We calculate the reflectance at 589 nm of PbO2 (rutile) with PBEsol in VASP at several values of the biaxial strain in the (001) plane, and stop when it reaches 20.9 % within 0.1 %. We restrict the search to 0, +1, +2 and +3 %, since the setup allows runs at these settings only.

The first run, at +2 %, gives 22.1 %. We are above the target, but one result cannot show the direction. A second run at +3 % gives 22.6 %.

Drawing a straight line through the last two results, we expect the target at about −0.4 %. The closest setting we can use is 0 %, which gives 20.9 %. The result matches 20.9 % within the tolerance, and the search stops after three runs.

For reference, the table below gives each run described so far, in the order of execution.

| strain (%) | reflectance at 589 nm (%) |
|---|---|
| 2 | 22.1 |
| 3 | 22.6 |
| 0 | 20.9 |